Among 15 crystals that contain indium, we seek one whose mean nearest-neighbour distance equals 3.0385 Å within 0.0300 Å. The mean nearest-neighbour distance is computed with MACE-MPA-0 in MACE 0.3.16, for a single candidate per run. The following table gives the known mean atomic mass of the candidates.

```
candidate,structure,mean atomic mass (u)
In2CO3,P6_3/mcm,48
AlIn2As3,Pm,80
GaIn2Sb2As,P3m1,103
InPb2N,P6_3/mmc,136
Al2Ga3InAs6,Cm,69
In6Sb5N,P31m,109
LiInS2,R-3m,46
InAlN2,P4/mmm,42
LaInAu,P-62m,150
AlIn3As4,Pm,84
Al2GaInP4,Pm,45
In4Ni7Au,P2/m,89
Ga3InSb4,Pmm2,101
Cs2InAuBr6,Pmn2_1,106
In2TlP3,P3m1,88
```

Earlier results for crystals that contain indium show that those with a higher mean atomic mass mostly have a larger mean nearest-neighbour distance. This guides the choice of the next candidate.

The first candidate is In4Ni7Au. Its mean nearest-neighbour distance comes out as 2.5982 Å.

Since we are below the target, we move to a higher mean atomic mass. InPb2N, at 136 u, gives 2.7757 Å.

We are below the target and go to a higher mean atomic mass: the calculation for LaInAu, with a mean atomic mass of 150 u, yields 3.0434 Å.

Hence this crystal is the one we set out to find, and the search ends.